Using LDA in ABINIT 10.8.3, we search for the strain along [001] under uniaxial stress at which the volume per atom of YN (rock salt) equals 14.14 Å³ to within 0.01 Å³. We should keep in mind that runs are possible only at -0.75, 0, +0.75 and +1.5 %.

We begin at −0.75 %, where the calculation yields 13.93 Å³. So far the result is too low. Physics tells us that stretching a crystal usually gives it more volume, and following that hint we move to 0 %, where the value comes out at 14.00 Å³.

A straight line through the last two runs reaches the target at about +1.50 %. The nearest available setting is +1.5 %, which gives 14.13 Å³. That falls within the tolerance, so no further runs are needed, and the search is complete after three runs.